**Matching a required minimum direct gap within a set of crystals with the half-Heusler structure**

The task is to pick out, from 8 crystals with the half-Heusler structure, a crystal whose minimum direct gap is 1.74 eV within 0.03 eV. Candidates are run one after another with PBEsol in FLEUR. Before these runs the structures were relaxed with a different method, PBE.

Before starting, the mean atomic mass of each crystal is available, as follows.

| candidate | mean atomic mass (u) |
|---|---|
| HfPtGe | 148.73 |
| PbClF | 87.22 |
| TiPtSi | 90.34 |
| TiPtSn | 120.55 |
| HgHF | 73.53 |
| ZrCoBi | 119.71 |
| TiPtGe | 105.19 |
| KNaO | 26.03 |

In earlier results for crystals with the half-Heusler structure, a smaller minimum direct gap was mostly found together with a higher mean atomic mass. This steers the choice.

For ZrCoBi, taken first, the calculated minimum direct gap is 1.66 eV. That is below the target. Moved to a lower mean atomic mass with TiPtGe, at 105.19 u. Result: 1.73 eV. This crystal meets the target of 1.74 eV. Search ended after two runs.